The biaxial strain in the (001) plane is varied until the strain normal to the plane of Ba2HfTiO6 (Amm2) comes to −0.58 %, within 0.10 %. The runs use PBEsol in ABINIT 10.8.3. The search is limited to the settings -2, -1, +1 and +2 %, since runs are possible there and nowhere else.

The first run, at +2 %, gives −1.20 %.

So far the result is too low. It is known that a crystal that is stretched in a plane usually gets thinner across it. This points to +1 % as the next setting, which gives −0.62 %. That lies within the tolerance around the target of −0.58 %. The search stops here.